So, for GeSnBi4Te8 (single layer): which biaxial strain in its plane brings its film height to 11.3 Å, to within 0.1 Å? We'll work it out with PBE, using CP2K. We can only run it at 0, +1.2, +2.4 and +3.6 %, so those are the settings to pick from.

Our first run is at +2.4 %, and it comes out at 11.0 Å. The value is below the target, but one run doesn't tell us which way to move. At 0 % we get 11.3 Å. So we're within the tolerance, and that ends the search.